**Data on YB2 (P6/mmm): share of Y replaced by Sc and the resulting shear modulus**

At which share of Y replaced by Sc does the shear modulus of YB2 (P6/mmm) come to 202.6 GPa, within 2.0 GPa? Calculations with PBEsol in VASP are used to answer this. Calculations are available only at the following settings: 0, 25, 50, 75 and 100 %.

The first run, at 25 %, gives 165.7 GPa. The value is too low. As a single run gives no direction, a second is made at 0 %, giving 160.3 GPa. That moved away from the target, so the search turns to 50 %, on the opposite side, which gives 173.9 GPa. That moved towards the target without reaching it, so the search goes further, to 75 %, which gives 187.4 GPa. This is closer, but not yet close enough, so 100 % is tried next, further in the same direction. It gives 203.8 GPa. This is within the tolerance, and the search ends after five runs.